Using Quantum ESPRESSO at the LDA level, we search for the biaxial strain in the (100) plane at which the Fermi velocity of Al2CoNi (P4/mmm) equals 3.72 ×10⁵ m/s within 0.01 ×10⁵ m/s. Structural relaxation preceded the present calculations and was carried out with PBEsol. In the present work, only the settings -1.2, 0, +1.2 and +2.4 % were accessible to calculation.

A first calculation is made at 0 %, giving 3.84 ×10⁵ m/s.

Because the value is too high and one run alone does not reveal which way to proceed, a second calculation at -1.2 % is carried out. It returns 3.72 ×10⁵ m/s. The value thus meets the target of 3.72 ×10⁵ m/s within the stated tolerance, and the search ends here after two runs.